Tuning the minimum direct gap of Rb3BrCl2 (P-6m2) by strain along [0001] under uniaxial stress

This section determines the strain along [0001] under uniaxial stress for which Rb3BrCl2 (P-6m2) has a minimum direct gap of 4.281 eV, with a tolerance of 0.010 eV. The calculations were done with GPAW 26.7.0 at the PBE+D3(BJ) level. Structures were taken from a prior relaxation with PBE. Only the settings -2.4, -1.2, 0, +1.2 and +2.4 % can be run.

A first calculation at 0 % yields 4.230 eV. The result falls short of the target. A second run at -2.4 %, needed to establish the direction, yields 4.327 eV.

The linear estimate is -1.3 %. The next run is therefore at -1.2 %, and it gives 4.280 eV. The deviation from the target is within the tolerance, which ends the search.

The following table lists all runs in chronological order.

```json
[
  {"strain (%)": 0, "minimum direct gap (eV)": 4.230},
  {"strain (%)": -2.4, "minimum direct gap (eV)": 4.327},
  {"strain (%)": -1.2, "minimum direct gap (eV)": 4.280}
]
```